Finding a crystal with a given minimum direct gap among crystals that contain potassium

Aim of this series: pick out, from 11 crystals that contain potassium, a crystal with a minimum direct gap of 1.5 eV within 0.1 eV, calculating one candidate at a time with PBE in GPAW. Geometry: relaxed with PBEsol prior to the calculations recorded here. Known beforehand, the mean atomic mass of each candidate is listed below.

| candidate | mean atomic mass (u) |
|---|---|
| KNbO3 (Pm) | 36.00 |
| KScHf2O6 (I-42m) | 53.70 |
| K2PtF6 (P-3m1) | 43.03 |
| K2GaAgF6 (Fm-3m) | 36.98 |
| KClO3 (P2_1/m) | 24.51 |
| K3ZnCl5 (I4/mcm) | 39.99 |
| KLiNb2O6 (R32) | 32.78 |
| K5CuSe3 (P-62m) | 55.11 |
| KH (rock salt) | 20.05 |
| K2TiBr2Cl4 (Imm2) | 47.52 |
| KCdAs (P4/nmm) | 75.48 |

Guide for the choice: in earlier results for crystals that contain potassium, those with a higher mean atomic mass mostly had a smaller minimum direct gap.

1. The search began with KCdAs. Result: 0.3 eV.
2. Result too low. Moved to a lower mean atomic mass with K5CuSe3 (55.11 u): 0.7 eV.
3. The last result was below the target. Next was K2TiBr2Cl4, chosen for its lower mean atomic mass of 47.52 u, and it gave 1.5 eV.

The value fell within the tolerance, so the search ended with this crystal.